From a set of 12 point defects in crystals that contain nitrogen, a crystal with a substitution energy of 2.4 eV is sought, with a tolerance of 0.4 eV. The substitution energy is computed for one candidate at a time using HSE06 in the unnamed plane-wave code. The table below lists the previously calculated change in volume per atom for each of the candidates.

| candidate | crystal structure | defect | change in volume (%) |
|---|---|---|---|
| Hf3N4 | I-43d | Pd-doped, cell of 28 atoms | 0.478 |
| AlN | wurtzite | Cl-doped, cell of 72 atoms | 2.420 |
| WN | WC type | Ni-doped, cell of 36 atoms | -0.305 |
| Ti2N | I4_1/amd | Se-doped, cell of 30 atoms | 5.090 |
| Nb4N5 | I4/m | C-doped, cell of 36 atoms | 0.435 |
| Y4HfN5 | I4/m | B-doped, cell of 30 atoms | 2.183 |
| Ti2InN | P6_3/mmc | Se-doped, cell of 32 atoms | 4.914 |
| ZrZnN2 | P3m1 | Ge-doped, cell of 36 atoms | 3.163 |
| GaN | wurtzite | V-doped, cell of 48 atoms | 0.343 |
| YN | rock salt | La-doped, cell of 54 atoms | 1.019 |
| SiN2 | Pa-3 | Zn-doped, cell of 48 atoms | 1.461 |
| Hf5N4 | R-3m | O-doped, cell of 36 atoms | 0.137 |

Previous calculations on point defects in crystals that contain nitrogen show a tendency for the substitution energy to be higher when the change in volume per atom is larger. This tendency informs the choice of the next candidate. Pd-doped Hf3N4 is taken as the first candidate. The calculated substitution energy is 8.9 eV. As the result is too high, a candidate with a smaller change in volume per atom is taken next. For Ni-doped WN (-0.305 %), the calculation gives -1.8 eV. Fitting a straight line to the last two points gives a change in volume per atom of roughly 0.002 % for the target. Among the candidates left, O-doped Hf5N4, with 0.137 %, is closest. Its result is -0.8 eV. Being below the target, this result points to a crystal with a larger change in volume per atom. C-doped Nb4N5, whose change in volume per atom is 0.435 %, gives 1.5 eV. After four runs, the workflow stops with no result in the required range. The selection rule, applied to the values computed so far, indicates a change in volume per atom between 0.435 % and 0.478 % for the wanted crystal. None of the candidates not yet computed lies in this range. The value closest to it is 1.5 eV, obtained for C-doped Nb4N5.